The target is a transverse speed of sound of 3.362 km/s, with a tolerance of 0.090 km/s, and the candidates are 13 crystals that contain phosphorus. Their transverse speed of sound is calculated one by one with PET-OMat-S in UPET. The following table gives the mean atomic mass of each candidate, which is known beforehand.

```
candidate  structure  mean atomic mass (u)
Al2B2P3N        Fmm2                 22.81
AgPSe           Pnma                 72.61
GaIn2As2P       P3m1                 80.03
MgCdSi2P4        I-4                 39.60
AlInAsP         P3m1                 61.92
In4CdP4Se        R3m                 77.46
NbP          WC type                 61.94
AlGeP           P3m1                 43.53
Al4SbAsP2        I-4                 45.82
Cr2W2PN3        P3m1                 68.08
In4Sb2AsP       Pmm2                101.09
AlBSbP          Pmm2                 47.63
Ga6AsP5         C222                 54.01
```

Among crystals that contain phosphorus, earlier results show that those with a higher mean atomic mass mostly have a lower transverse speed of sound. This trend guided the choice of candidates. The first candidate is In4CdP4Se, and its transverse speed of sound comes out as 2.399 km/s. The value falls short of the target, and the search therefore moves to a lower mean atomic mass. For AlInAsP, with a mean atomic mass of 61.92 u, the result is 2.813 km/s. By a linear estimate from the last two runs, the target lies at a mean atomic mass of about 41.31 u. The calculation for the nearest remaining candidate, MgCdSi2P4 with 39.60 u, gives 3.417 km/s. With this result the search is complete: this crystal is the one that was looked for, and it took three runs to find it.